The electron affinity of films with (10-10) faces and the search for a specified value

Which of 10 films with (10-10) faces has an electron affinity of 2.4 eV, to within 0.1 eV? To answer this, candidates are calculated one after another with LDA in GPAW 26.7.0. The band gap of each candidate is known from earlier calculations and is listed below.

| candidate | crystal structure | film | band gap (eV) |
|---|---|---|---|
| MgS(10-10) | P6_3mc | 3.4 Å | 3.42 |
| Cd3Te2Se(10-10) | – | 12 Å, Se at the surface | 1.04 |
| K2BrCl(10-10) | R-3m | 7.6 Å | 2.57 |
| Al4SbAs3(10-10) | – | 14 Å, Sb at the surface | 0.61 |
| ZnS(10-10) | wurtzite | 13.0 Å | 2.24 |
| Al4As3N(10-10) | – | 14 Å, N at the surface | 0.96 |
| AlAs(10-10) | wurtzite | 3.4 Å | 2.41 |
| SiC(10-10) | P6_3mc | 8.0 Å, H-capped | 2.68 |
| Cd3Se2S(10-10) | – | 11 Å, S at the surface | 1.15 |
| CdTe(10-10) | wurtzite | 7.9 Å | 1.31 |

The choice of candidates is guided by earlier results for films with (10-10) faces, in which a larger band gap mostly accompanies a smaller electron affinity.

Cd3Te2Se(10-10) is calculated first. Its electron affinity is 4.7 eV. As the result exceeds the target, the next candidate should have a larger band gap. SiC(10-10), at 2.68 eV, is chosen and yields 2.5 eV. This crystal therefore meets the target of 2.4 eV, and the search concludes after two runs.